We want a volume per atom of 26.835 Å³ for InAgSe2 (P-4m2), within 0.020 Å³. The setting to change is the biaxial strain in the (110) plane. All runs are LDA calculations in CP2K 2026.2. We can only run the calculation at -1.5, 0, +1.5 and +3 %. No other settings are available.

At +3 %, the first run gives 26.951 Å³. With the value too high, and knowing that stretching a crystal usually gives it more volume, we choose +1.5 %. This run gives 26.827 Å³. The result lies within the tolerance of the target value. We stop. By interpolation, the setting for exactly 26.835 Å³ is about +1.60 %.